Target: a minimum optical phonon frequency of 115 cm⁻¹ for KNa2Sb (Heusler), with a tolerance of 2 cm⁻¹. We vary the pressure and calculate each case with PBEsol in VASP. Any run has to use one of 0, 1.5, 3 and 6 GPa. Settings in between are not available.

The first run, at 0 GPa, gives 91 cm⁻¹. The first run used a setting at the end of the range. Its result was too low. Only settings on one side remain. The next run uses 3 GPa. It gives 116 cm⁻¹.

That is inside the tolerance. No further runs are needed. Between the runs, a setting of about 2.88 GPa would hit 115 cm⁻¹ exactly.